The task is to find, among 11 crystals that contain scandium, one with a minimum direct gap of 1.4 eV ± 0.1 eV. Candidates are calculated one after another with PBE in VASP.

Earlier calculations give the mean nearest-neighbour distance for every candidate, as the following table shows.

```
candidate          mean nearest-neighbour distance (Å)
Sc2GeS4 (I-4m2)                                  2.560
Sc2AlIn3N6 (P1)                                  2.037
ScAl6InN8 (R-3m)                                 2.086
LiScS2 (R3m)                                     2.397
ScBiO3 (R3c)                                     2.120
Sc2GeTe4 (I-4m2)                                 2.916
YScAlN3 (Pmmm)                                   2.195
ScInO3 (I4/mcm)                                  2.124
ScInO3 (P2/m)                                    2.108
SrSc2Si2 (P4mm)                                  2.746
MgSc4ZnO8 (F-43m)                                2.069
```

For crystals that contain scandium, earlier results suggest that the mean nearest-neighbour distance and the minimum direct gap mostly move in opposite directions. Candidates with a larger mean nearest-neighbour distance are therefore expected to have a smaller minimum direct gap.

1. We start with Sc2AlIn3N6. Its minimum direct gap comes out as 1.7 eV.
2. Since the value is too high, the next crystal should have a larger mean nearest-neighbour distance. The choice is ScInO3 (I4/mcm), at 2.124 Å, and it yields 1.5 eV.

This value satisfies the tolerance, and the search among the crystals stops with this one.